The search is for one of 12 films with (0001) faces with a surface energy of 0.470 J/m², give or take 0.100 J/m². Each candidate is calculated in turn with PET-MAD-S 1.6+D3(BJ) in UPET 0.3.1. The mean nearest-neighbour distance of every candidate is known from previous calculations. Here they are:

| candidate | crystal structure | film | mean nearest-neighbour distance (Å) |
|---|---|---|---|
| Si3N4(0001) | P6_3/m | 4.4 Å | 1.659 |
| Al2O3(0001) | R-3c | 17.5 Å | 1.819 |
| WSi2(0001) | P6_222 | 4.4 Å | 2.515 |
| Ga2O3(0001) | R-3c | 13.5 Å | 1.885 |
| Ge3N4(0001) | P6_3/m | 6.2 Å | 1.771 |
| B6P(0001) | R-3m | 7.9 Å | 1.722 |
| In2S3(0001) | R-3c | 5.8 Å | 2.448 |
| AlGaO3(0001) | R-3 | 8.8 Å | 1.846 |
| LuF3(0001) | P-3c1 | 10.3 Å | 2.234 |
| Sc2O3(0001) | P-3m1 | 5.5 Å | 2.113 |
| Rh2O3(0001) | R-3c | 4.6 Å | 1.917 |
| MoSn2(0001) | P6_222 | 7.4 Å | 2.837 |

The choice is guided by a pattern seen earlier in films with (0001) faces. Those whose mean nearest-neighbour distance is larger mostly have a lower surface energy.

First up is Ga2O3(0001), and its surface energy is 1.451 J/m². That is too high, so the next pick has a larger mean nearest-neighbour distance: LuF3(0001), at 2.234 Å. It gives 0.774 J/m². A linear estimate from the last two results points to a mean nearest-neighbour distance near 2.391 Å. Of those still untested, In2S3(0001) is closest at 2.448 Å, and it comes out at 0.488 J/m². With this result, the search is over: this is the crystal we wanted, found after three runs.